### Lattice parameter a of Cd3Se2S (Cm) as a function of share of Se replaced by Br

For Cd3Se2S (Cm), the share of Se replaced by Br is sought at which the lattice parameter a equals 15.92 Å, with a tolerance of 0.01 Å. The values are obtained from calculations with r2SCAN in the unnamed plane-wave code. Results can be obtained at 0, 8.33, 12.5 and 25 %, and at no other settings.

At 25 %, the first run produces a value of 15.97 Å. The search began at the edge of the range of settings, where the computed value proved too high. All remaining candidates lie on a single side, and among them 8.33 % is examined next, with a result of 15.90 Å. According to a linear estimate from the last two runs, the target lies at about 13.1 %. The calculation is carried out at 12.5 %, the nearest available setting, and produces 15.96 Å. Although the results for the adjacent settings 8.33 % and 12.5 % enclose the target of 15.92 Å, both lie outside the tolerance. Of the two, 8.33 % gives the closer value, 15.90 Å. On a linear interpolation the target would be reached at about 9.7 %.